Tuning the mean nearest-neighbour distance of Al2GaP3 (P3m1) by varying the biaxial strain in the (0001) plane

At what biaxial strain in the (0001) plane does the mean nearest-neighbour distance of Al2GaP3 (P3m1) reach 2.3361 Å, to within 0.0020 Å? We answer this with calculations using PET-OMat-S+D3(BJ) in UPET 0.3.1. The runs are restricted to -2.4, -1.6, -0.8 and 0 %, and no other settings can be used.

Starting at 0 %, we obtain 2.3585 Å.

Our value is too high. It is known that stretching a crystal usually moves its atoms apart, so the search continues with −1.6 %. This gives 2.3365 Å. As this falls within the tolerance, we stop the search, having made two runs in total.